# Reaching a set mean nearest-neighbour distance in BaSrTi2O6 (P4/mmm) by varying the strain along [001] under uniaxial stress

I looked for the strain along [001] under uniaxial stress at which the mean nearest-neighbour distance of BaSrTi2O6 (P4/mmm) hits 2.1213 Å (tolerance 0.0006 Å), using PBEsol in Quantum ESPRESSO. Runs are only available at -1, -0.5, 0, +0.5 and +1 %.

The first run, at −1 %, gives 2.1130 Å. Since stretching a crystal usually moves its atoms apart and the value so far is too low, 0 % is the next setting to try. It gives 2.1186 Å. A linear estimate from the last two runs points to about +0.48 %, so I ran the nearest setting, +0.5 %: 2.1214 Å. That meets the target of 2.1213 Å within the tolerance, so no further runs are needed.

Every run above is in the table below, in the order it was made.

```
strain (%),mean nearest-neighbour distance (Å)
-1,2.1130
0,2.1186
0.5,2.1214
```